### Finding the biaxial strain in the (0001) plane that gives BeCdSeS (P3m1) a chosen minimum direct gap

I want to find the biaxial strain in the (0001) plane at which BeCdSeS (P3m1) has a minimum direct gap of 0.855 eV, within 0.030 eV. For this I use PBEsol+D3(BJ) in GPAW 26.7.0. For this question I work with the settings -3.6, -2.4, -1.2 and 0 % only, because those are the ones at which a run can be done.

To start, I take 0 % and get 1.011 eV. My first run used a setting at one end of the range, and the value came out too high. That leaves settings on one side only, so I try -2.4 % next, which gives 0.659 eV.

The linear estimate from the last two runs is about -1.1 %. The nearest setting I can use is -1.2 %, and there I obtain 0.850 eV. That is within the tolerance, so I stop here.